**Which biaxial strain in the (100) plane gives Ni3Pd (Cmmm) the density we want**

The question here is at which biaxial strain in the (100) plane the density of Ni3Pd (Cmmm) reaches 9.650 g/cm³, within 0.020 g/cm³. We answer it with MEAM calculations in LAMMPS 22 Jul 2025. Only a fixed set of settings is available for runs, namely -3.6, -2.4, -1.2 and 0 %.

The first result, at -2.4 %, is 9.906 g/cm³. Running -1.2 % next gives 9.787 g/cm³. The choice of side comes from the fact that stretching a crystal usually lowers its density, and the value before it was too high. A straight line through the last two runs reaches the target at about +0.2 %. The nearest available setting is 0 %, which gives 9.653 g/cm³. The target of 9.650 g/cm³ is met within the tolerance, and the search ends here.